The aim is a band gap of 1.71 eV for AlBPN (P3m1), within 0.02 eV, and the setting to vary is the thickness of a film with (11-20) faces. Each run is a PBE calculation in the unnamed code. I can only run the calculation at 6.3, 7.9, 9.5 and 11.1 Å, so I will restrict the search to these settings.

At 11.1 Å I obtain 1.51 eV. My first run used a setting at one end of the range, and the value came out too low. That leaves settings on one side only, so I try 9.5 Å next, which gives 1.61 eV. I have not gone far enough yet, although the direction is right. At 7.9 Å I get 1.71 eV. This is close enough to the target of 1.71 eV, and the search ends after three runs.